To find the strain along [0001] under uniaxial stress that gives ScInN2 (R-3m) a band gap of 1.799 eV (within 0.010 eV), we ran a series of PBE calculations in Quantum ESPRESSO 7.5. Keep in mind that the calculations are available at -0.75, 0, +0.75 and +1.5 % and at no other settings.

Starting at 0 %, we obtain 1.894 eV. The value is above the target. With only one point we cannot tell the direction, so we try +1.5 %, which gives 1.777 eV. The target is bracketed by 0 % and +1.5 %. A run at +0.75 %, in between, gives 1.839 eV. The search ends without a match. Settings +0.75 % and +1.5 % are adjacent and bracket the target of 1.799 eV, yet both miss the tolerance. Of the two, +1.5 % comes closest with 1.777 eV. Interpolating linearly between them puts the target at roughly +1.23 %.